The biaxial strain in the (100) plane is sought at which the strain normal to the plane of Ge3Sn (P-4m2) reaches -1.032 %, within 0.100 %. This is answered by calculations with PBE in GPAW. Available settings: -2, -1, +1 and +2 %. No other settings can be run.

The starting point is +1 %. There, -0.545 % is found.

+2 % is chosen next. The reason is that the current value is too high and a crystal that is stretched in a plane usually gets thinner across it. The run at +2 % gives -1.039 %. This is within the tolerance, and the search ends.